Which strain along [001] under uniaxial stress gives BaMoP2O8 (C2/m) a volume per atom of 14.837 Å³, within 0.010 Å³? Calculations with MACE-MPA-0, carried out in MACE 0.3.16, settle this. Calculations are available only at -2, -1, 0, +1 and +2 %.

The initial run is made at 0 % and gives 14.988 Å³. So far the value is too high. The relevant fact is that stretching a crystal usually gives it more volume. Accordingly, -1 % is tried next. Its result is 14.914 Å³.

Fitting a straight line through the last two runs suggests about -2.0 %. At -2 %, the nearest available setting, the value is 14.840 Å³. The target of 14.837 Å³ is thus met within the tolerance. The search ends after three runs.